# Control of mean nearest-neighbour distance in InCd2Ag4Pd (R-3m) by pressure

This memo describes a search for the pressure at which InCd2Ag4Pd (R-3m) has a mean nearest-neighbour distance of 2.8240 Å, with a tolerance of 0.0020 Å. The calculations use PBE in SIESTA. Only the following settings can be evaluated: 0, 1.5, 3, 4.5 and 6 GPa.

The first run, at 0 GPa, gives 2.8495 Å. The value so far is too high. Since pressure usually brings the atoms closer together, the next run uses 1.5 GPa, which gives 2.8371 Å. Using a linear estimate from the last two runs, the target lies at about 3.1 GPa. The nearest available setting, 3 GPa, gives 2.8243 Å. The result is close enough to the target, and the search stops after three runs.